## Setting the entropy at 298 K of ScNiSb (half-Heusler) by varying the share of Ni replaced by Pd

Calculations with PBEsol in VASP 6.6.1 are used to find the share of Ni replaced by Pd at which ScNiSb (half-Heusler) has an entropy at 298 K of 31.8 J/(K·mol of atoms), to within 0.2 J/(K·mol of atoms). Calculations are available for 0, 25, 50, 75 and 100 % only.

Starting at 75 %, a value of 32.8 J/(K·mol of atoms) is obtained. The value exceeds the target, but the direction of change cannot be told from a single run. A further run at 100 % gives 33.6 J/(K·mol of atoms). Linear estimation from the last two results gives about 44 %. At 50 %, the nearest setting available, 31.9 J/(K·mol of atoms) is obtained. With this, the tolerance is satisfied. In total, three runs were made.